## The thickness of a hydrogen-capped film with (110) faces at which GeSn (zinc blende) reaches a chosen electron affinity

At which thickness of a hydrogen-capped film with (110) faces does the electron affinity of GeSn (zinc blende) reach 4.01 eV, within 0.03 eV? To answer this I ran calculations with vdW-DF-cx in VASP 6.6.1. The structures were not relaxed in these calculations but had been relaxed with PBEsol before. Runs are possible only at the following settings: 4.3, 6.5, 8.7 and 10.8 Å.

A first run at 8.7 Å gave a value of 3.88 eV.

This value is too low. As one run does not show which way to go, I tried 10.8 Å next, which gave 4.02 eV.

With this result the target is met within the tolerance, after two runs.